## The biaxial strain in the (100) plane at which SnSiO4 (P2) attains a prescribed volume per atom

For SnSiO4 (P2), the biaxial strain in the (100) plane is to be found at which the volume per atom equals 15.14 Å³ within 0.05 Å³. To this end, a series of calculations is performed in LAMMPS with rigid-ion Morse. Runs were possible at -2.4, -1.2, 0, +1.2 and +2.4 % only, and the discussion below is confined to these settings.

At 0 %, the initial calculation yields a value of 14.76 Å³. At +1.2 %, the calculation gives 14.99 Å³. This setting was selected because the preceding value was too low and because stretching a crystal usually gives it more volume. The straight line defined by the last two results crosses the target at roughly +2.0 %. The run at +2.4 %, the nearest setting, gives 15.22 Å³. It follows that none of the available settings satisfies the criterion. The target of 15.14 Å³ lies between the values obtained at +1.2 % and +2.4 %, two neighbouring settings, but each deviates by more than the tolerance. The smaller deviation belongs to +2.4 %, at 15.22 Å³. By linear interpolation, the target would be reached at approximately +2.0 %.

All calculations discussed in this section are summarised below in chronological order.

| strain (%) | volume per atom (Å³) |
|---|---|
| 0 | 14.76 |
| 1.2 | 14.99 |
| 2.4 | 15.22 |